## Searching among crystals that contain sulfur for a crystal with a target band gap

Out of 10 crystals that contain sulfur we seek one whose band gap is 2.15 eV to within 0.09 eV, computing the band gap for one candidate at a time with rMGGAC in VASP 6.6.1. Lattice and atomic positions were taken from an earlier relaxation carried out with HSE06.

The table gives the known mean atomic mass of all candidates.

```
candidate     structure  mean atomic mass (u)
Mg5TeSe2S2           Cm                    47
MgS         zinc blende                    28
MgCdS2            P-4m2                    50
AlGaCu2S4           I-4                    44
CdS         zinc blende                    72
Mg5TeS4            I4/m                    38
Mg2CdS3              Cc                    43
CsRbS            P4/nmm                    83
RbLiS            P4/nmm                    41
GaCuS2             R-3m                    49
```

Among crystals that contain sulfur, a higher mean atomic mass has mostly gone together with a smaller band gap in earlier results. The search uses this as a guide.

The first candidate is MgS, with a band gap of 4.73 eV. Because the last result exceeds the target, CdS is taken next for its higher mean atomic mass of 72 u. Its result is 2.15 eV. That is within the tolerance, so this is the crystal the search was meant to find.